Which biaxial strain in the (001) plane gives WMoSe2S2 (Pm) a minimum direct gap of 1.06 eV, within 0.01 eV? Calculations with rev-vdW-DF2, carried out in CP2K 2026.2, settle this. The geometries used here come from an earlier relaxation with r2SCAN+D3(BJ). No settings other than 0, +1, +2 and +3 % can be run.

The initial run is made at +3 % and gives 0.89 eV. The opening run, at an outermost setting, returned a value below the target. All remaining candidates lie on one side of it. The search continues with +2 %, which gives 0.97 eV.

Drawing a straight line through the two latest points places the target near +0.9 %. The run is made at +1 %, the nearest available setting, and gives 1.06 eV. This result is within the tolerance. No further run is needed.